# Selection of a crystal from arsenic-doped crystals by its change in volume per atom

Target: a change in volume per atom of −1.7 %, within 0.2 %. Candidates: 12 arsenic-doped crystals. Each is calculated in turn with PBE in the unnamed plane-wave code.

Input data: the distance to the site's neighbours of each candidate, from earlier calculations.

```
candidate,crystal structure,defect,mean distance to neighbours (Å)
Ba3Ti2TaO9,P-3m1,"As-doped, cell of 30 atoms",2.360
Ga5InN6,P3m1,"As-doped, cell of 36 atoms",2.324
Sr3LaSi8,R32,"As-doped, cell of 24 atoms",2.573
ScGa2InSe6,P-3m1,"As-doped, cell of 30 atoms",2.471
Cd5Te4Se,R3m,"As-doped, cell of 40 atoms",2.631
NbReSi,P-62m,"As-doped, cell of 27 atoms",2.589
Si2Ge5Sn,P3m1,"As-doped, cell of 32 atoms",2.535
TiSi,Pnma,"As-doped, cell of 32 atoms",2.615
SnPbTeS,R3m,"As-doped, cell of 28 atoms",3.011
SiGe3,R-3m,"As-doped, +1% biaxial strain in the (0001) plane, cell of 32 atoms",2.542
GaAlP2,R3m,"As-doped, cell of 28 atoms",2.442
Sn4TeSe2S5,Cm,"As-doped, cell of 24 atoms",2.760
```

Earlier results for arsenic-doped crystals show a trend. Those with a larger distance to the site's neighbours mostly have a smaller change in volume per atom. This guides the choice of candidates.

First, As-doped NbReSi is tried. Its change in volume per atom is 1.4 %. The value lies above the target. So the next candidate should have a larger distance to the site's neighbours. As-doped SnPbTeS is chosen, at 3.011 Å. Its result is −1.7 %. The calculation for As-doped SnPbTeS gives −1.7 %. The target is met after two runs.